# Adjustment of the mean nearest-neighbour distance of Si7SnC8 (Cm) through the pressure

The aim is to identify the pressure for which the mean nearest-neighbour distance of Si7SnC8 (Cm) equals 1.921 Å to within 0.001 Å. This is addressed by calculations with tblite at the GFN1-xTB level. Runs can be carried out at 0, 3, 6 and 9 GPa and at no other settings.

The first calculation, at 9 GPa, gives 1.905 Å. The last value was found to be too low. This points to the side of 6 GPa, because pressure usually brings the atoms closer together, and a value of 1.913 Å was obtained with that setting. The straight line through the two latest values crosses the target at roughly 3.0 GPa. Accordingly, 3 GPa is chosen as the nearest available setting, and 1.921 Å is obtained. The result therefore agrees with the target of 1.921 Å within the tolerance, so no further runs were made. In total, three runs were required.

All runs described above are listed in the following table in the order in which they were performed.

| pressure (GPa) | mean nearest-neighbour distance (Å) |
|---|---|
| 9 | 1.905 |
| 6 | 1.913 |
| 3 | 1.921 |